The target was a minimum direct gap of 3.94 eV, within 0.10 eV. The candidates were 10 crystals that contain rubidium. I calculated one at a time, with PBE in VASP 6.6.1. The table lists the formation energy of every candidate. These values come from earlier calculations.

<table>
<tr><th>candidate</th><th>structure</th><th>formation energy (eV/atom)</th></tr>
<tr><td>RbBe2BO3F2</td><td>R32</td><td>-2.851</td></tr>
<tr><td>Rb6AlInO6</td><td>Cm</td><td>-1.630</td></tr>
<tr><td>Rb5NaSe3</td><td>P-62m</td><td>-0.924</td></tr>
<tr><td>Rb2CdSe2O6</td><td>R-3m</td><td>-1.285</td></tr>
<tr><td>RbBiO2</td><td>R-3m</td><td>-1.255</td></tr>
<tr><td>RbPH2O4</td><td>P2_1/m</td><td>-1.846</td></tr>
<tr><td>RbScZnN2</td><td>P-4m2</td><td>-0.600</td></tr>
<tr><td>Rb2PdC2</td><td>P-3m1</td><td>-0.029</td></tr>
<tr><td>CsRbMg2Br6</td><td>P-6m2</td><td>-1.729</td></tr>
<tr><td>RbPb2IO6</td><td>Fm-3m</td><td>-0.744</td></tr>
</table>

Earlier results for crystals that contain rubidium show that those with a higher formation energy mostly have a smaller minimum direct gap. I used that to pick the next candidate. The first run was for RbScZnN2. It gave a minimum direct gap of 1.86 eV. That falls short. A crystal with a lower formation energy should help, so I ran Rb6AlInO6, whose formation energy is -1.630 eV/atom. It gave 1.92 eV. That is too low, so I picked a crystal with a lower formation energy: RbBe2BO3F2, at -2.851 eV/atom. It gave 5.95 eV. Too high. Next was RbPH2O4, with a higher formation energy of -1.846 eV/atom. The result was 5.14 eV. The value was too high, so the next candidate needed a higher formation energy. CsRbMg2Br6 has -1.729 eV/atom. Its result was 3.92 eV. This one fits, so I stopped here.